### The pressure at which NiRu2SiGe2 (P3m1) reaches a chosen volume per atom

At which pressure does the volume per atom of NiRu2SiGe2 (P3m1) reach 12.196 Å³, within 0.030 Å³? Calculations with PET-OMAD-S in UPET answer this. We are restricted to runs at 0, 3, 6, 9 and 12 GPa.

A first run is made at 0 GPa, and it gives 12.822 Å³. It is known that pressure lowers the volume per atom. Since the value so far is too high, this points the search toward 3 GPa, and that setting gives 12.645 Å³. From a straight line through the two latest points, the target should be near 10.6 GPa. At 12 GPa, the nearest possible setting, we get 12.188 Å³. This meets the target of 12.196 Å³ within the tolerance, and the search ends.